Target: maximum zone-centre phonon frequency without LO shift of 362.99 cm⁻¹ (tolerance 10.00 cm⁻¹). Candidates: 12 crystals of three elements. Method: PET-MAD-S 1.6, UPET 0.3.1, one candidate per run.

Mean atomic mass of the candidates, known in advance:

| candidate | structure | mean atomic mass (u) |
|---|---|---|
| InAu4Ge | P-6m2 | 163 |
| GaCuS2 | I-42d | 49 |
| HgPb3Se4 | R-3m | 142 |
| Si3Ge4Sn3 | Cm | 73 |
| ZrTa3Si2 | Pmc2_1 | 115 |
| TaMoSi2 | R-3m | 83 |
| W3MoS12 | P4/mmm | 65 |
| Cu3Au5Sn8 | P2/m | 133 |
| Si3SnC4 | Pmm2 | 31 |
| TiTaAl2 | Amm2 | 71 |
| Al2SeS | Pmn2_1 | 41 |
| GaInP2 | P3m1 | 62 |

In earlier results for crystals of three elements, mean atomic mass and maximum zone-centre phonon frequency without LO shift mostly move in opposite directions: a higher mean atomic mass means a lower maximum zone-centre phonon frequency without LO shift. This informs which candidate is tried.

1. Candidate 1: Si3Ge4Sn3, result 376.33 cm⁻¹.
2. Too high. Next candidate with a higher mean atomic mass: TaMoSi2 (83 u), result 368.76 cm⁻¹.

The crystal sought has been found, after two runs.